### The volume per atom of In2O3 (Pbcn) and the strain along [001] under uniaxial stress needed to hit the target

The question was what strain along [001] under uniaxial stress brings the volume per atom of In2O3 (Pbcn) to 12.495 Å³, give or take 0.009 Å³. I searched for the answer with CHGNet 0.3.0+D3(BJ) in the chgnet package. Of all the settings, only -3.6, -2.4, -1.2 and 0 % are open to me for runs.

Starting at -2.4 %, I got a value of 12.475 Å³. The last result was too low, and since stretching a crystal usually gives it more volume, -1.2 % was the sensible next setting. That run gave 12.520 Å³. I could not find a setting within the tolerance. The target, 12.495 Å³, lies between what I got for -2.4 % and for -1.2 %, which are next to each other in the list. -2.4 % is closer, with 12.475 Å³, and linear interpolation suggests the target would be reached near -1.9 %.